**Locating the pressure at which NbB2 (P6/mmm) reaches a target Poisson's ratio**

The aim is to find the pressure that brings the Poisson's ratio of NbB2 (P6/mmm) to 0.2057, within 0.0005. We answer this with PET-OMAD-S in UPET 0.3.1. The available settings are limited to 0, 2, 4, 6 and 8 GPa.

The search begins at 0 GPa, which gives 0.2068. Since the first run starts from the edge of the range and gives too high a value, the search can only move one way. The run with 2 GPa follows and gives 0.2056. At 2 GPa, the value of 0.2056 lies within the tolerance, so the search stops here after two runs.